We look for the pressure at which the effective hole mass of ZnCO3 (R-3c) reaches 1.64 mₑ, within 0.01 mₑ, and answer this with PBE calculations in CP2K 2026.2. At present the workflow accepts just the settings 0, 5, 10, 15 and 20 GPa.

The first result is 1.74 mₑ, at 0 GPa.

At the outermost setting the first run gives a value that is too high. The remaining candidates all lie on one side, and the next run, with 10 GPa, gives 1.64 mₑ. The result matches 1.64 mₑ within the tolerance, and the search stops after two runs.